**Setting the density of ZrO2 (P4_2/nmc) through adjustment of the share of Zr replaced by Hf**

The question addressed here is which share of Zr replaced by Hf gives ZrO2 (P4_2/nmc) a density of 6.858 g/cm³, to within 0.200 g/cm³. Runs are carried out with SevenNet-0 in SevenNet. Calculations can be run only at the following settings: 0, 25, 50, 75 and 100 %.

At 50 %, the starting point, the result is 8.015 g/cm³.

The value is too high. With only one point there is no indication of direction, so a second run follows at 25 %, giving 6.901 g/cm³.

That lies within tolerance of the target of 6.858 g/cm³, and the search stops after two runs.